Which of 12 crystals that contain nitrogen has a minimum direct gap of 0.607 eV, to within 0.100 eV? We calculate the minimum direct gap with optB88-vdW in CP2K, one candidate at a time. We did not relax the structures with the same method: that step had already been done with PBEsol.

Each candidate's mean atomic mass is already available. The table below collects these values.

```
candidate  structure  mean atomic mass (u)
YIn2N3         P-3m1                  60.1
SiGeN2O           Cc                  28.9
ScInN2         P-4m2                  46.9
LaScInN3        I4mm                  56.8
Sn3N4           P31c                  58.9
B3PN2          I-4m2                  15.2
GaAlN2            Cm                  31.2
MgMoN2      P6_3/mmc                  37.1
YSc2InN4        R-3m                  43.7
ScAlN2            Cm                  25.0
GaAlN2          P3m1                  31.2
Sc3In5N8        Cmm2                  51.3
```

We let earlier results for crystals that contain nitrogen guide the choice. In those, a higher mean atomic mass mostly came with a smaller minimum direct gap.

1. The search opens with B3PN2. Its minimum direct gap is 1.853 eV.
2. This is too high, so we turn to a crystal with a higher mean atomic mass: GaAlN2 (P3m1), whose mean atomic mass is 31.2 u. It gives 2.814 eV.
3. Contrary to the rule of thumb, GaAlN2 (P3m1) took us further from the target. The mean atomic mass is evidently not the only factor, so we carry on. Since we are above the target, we choose a crystal with a higher mean atomic mass. Sn3N4, at 58.9 u, gives 0.571 eV.

This value is within the tolerance, so this crystal is the one we wanted.